Here we search among 12 crystals that contain lutetium for a minimum direct gap of 6.72 eV. A result within 0.30 eV counts as a match. We calculate the candidates one after another with HSE06 in VASP. The atomic positions and cell shapes come from an earlier relaxation with PBEsol. Before we start, it helps to look at the known mean atomic mass of each candidate, listed below.

```
candidate           mean atomic mass (u)
LuNbO4 (P2_1)                         55
LuScAl2O6 (R3)                        37
LuCuBiI (P3m1)                       144
LuScAl2O6 (P-3m1)                     37
LaLuAl2O6 (R32)                       46
Lu2O3 (P-4m2)                         80
LuAl2BiO6 (P4/mmm)                    53
LuPO4 (I4_1/amd)                      45
KLuF4 (R-3m)                          48
Lu2O3 (P-3m1)                         80
La2LuAlO6 (Pm)                        58
LuGaAsP (Pmm2)                        88
```

Earlier results for crystals that contain lutetium show that those with a higher mean atomic mass mostly have a smaller minimum direct gap. We can use this to guide our choice among the candidates. First we take Lu2O3 (P-3m1), for which the minimum direct gap is 5.59 eV. Since the value is too low, a crystal with a lower mean atomic mass is chosen next. This is LuNbO4, with 55 u, and it gives 4.35 eV. Against our expectation, LuNbO4 lands further from the target. This reminds us that the mean atomic mass is not the whole story. We carry on with the search. Since the value is too low, a crystal with a lower mean atomic mass is chosen next. This is LuScAl2O6 (R3), with 37 u, and it gives 6.79 eV. This falls within the tolerance, so the search is complete after three runs, and this crystal is our answer.